Question for this entry: at which pressure does the volume per atom of Si3Ge2PbC2 (P3m1) come to 16.281 Å³ (within 0.050 Å³)? I answer it with GFN1-xTB runs in tblite 0.8.0. I can only run the calculations at 0, 2, 4 and 6 GPa.

The first run, at 0 GPa, gives 17.324 Å³. Result is too high. From physics, pressure lowers the volume per atom. Next I ran 2 GPa, and it gave 16.972 Å³.

A straight line through the last two runs reaches the target at about 5.9 GPa. The nearest setting available is 6 GPa, which gives 16.314 Å³. This is within tolerance, so the search ends after three runs.